### Which of the crystals of space group R3m has the wanted Fermi velocity

I was looking for one among 12 crystals of space group R3m with a Fermi velocity of 6.4 ×10⁵ m/s, to within 0.3 ×10⁵ m/s. Each candidate was calculated in turn in the unnamed code using rVV10.

I started from the mean nearest-neighbour distance values that earlier calculations had produced for the candidates:

| candidate | mean nearest-neighbour distance (Å) |
|---|---|
| TiTe2 | 2.82 |
| HfSiSnC | 2.24 |
| SnPbTeC | 2.42 |
| TiSe2 | 2.60 |
| HgSnTeSe | 3.03 |
| DySnPBr | 2.85 |
| SiSnPbC | 2.28 |
| ReTeS | 2.54 |
| GaInAsN | 2.18 |
| YSnPBr | 2.83 |
| TiS2 | 2.46 |
| GePbTeC | 2.25 |

Among crystals of space group R3m, earlier results showed mean nearest-neighbour distance and Fermi velocity mostly moving in opposite directions: a larger mean nearest-neighbour distance usually meant a lower Fermi velocity. This guided the choice.

My first pick was TiSe2, with a result of 1.5 ×10⁵ m/s.

Since the value was too low, I went for GaInAsN, with a smaller mean nearest-neighbour distance of 2.18 Å. It came out at 8.4 ×10⁵ m/s.

Joining the last two results with a straight line gave about 2.30 Å for the mean nearest-neighbour distance needed. I picked SiSnPbC (2.28 Å), the nearest one left, and got 7.6 ×10⁵ m/s.

A linear estimate from the previous two results put the target at a mean nearest-neighbour distance near 2.43 Å. Next was SnPbTeC, whose mean nearest-neighbour distance of 2.42 Å was the closest left, and it came out at 3.4 ×10⁵ m/s.

After four runs, I stopped the search with nothing found. The target was 6.4 ×10⁵ m/s. The results and the search rule put the wanted mean nearest-neighbour distance between 2.28 Å and 2.42 Å, and no candidate left untried had a mean nearest-neighbour distance there. The nearest we got was SiSnPbC, with 7.6 ×10⁵ m/s.